# Finding the strain along [001] under uniaxial stress that gives WMo3N4 (Imm2) a target mean nearest-neighbour distance

The task is to find the strain along [001] under uniaxial stress at which WMo3N4 (Imm2) has a mean nearest-neighbour distance of 2.149 Å, within 0.001 Å. Calculations with LDA in VASP provide the answer. Only the settings -3.6, -2.4, -1.2 and 0 % are available for runs.

A first calculation at -1.2 % gives 2.143 Å.

So far the result is too low. We know that stretching a crystal usually moves its atoms apart. This tells us which side to search, and the next run uses 0 %, which gives 2.149 Å. The value is within the tolerance, and the search ends after two runs.